The aim is to find the biaxial strain in the (0001) plane at which MoSeS (P-6m2) has an in-plane stress of −6.02 GPa, to within 0.50 GPa. Calculations were carried out with LDA in GPAW. Results can be obtained at -2, -1, +1 and +2 %, but not at intermediate or further settings.

Starting at +2 %, the calculation returns 4.95 GPa. The result up to this point is too high. Given that more stretching needs more tensile stress, the setting +1 % is taken next, and it gives 2.56 GPa. Fitting a straight line to the two most recent points suggests about −2.6 %. The closest setting that can be used is −2 %, where the result is −5.73 GPa. The tolerance is satisfied with this run, which concludes the search after three runs.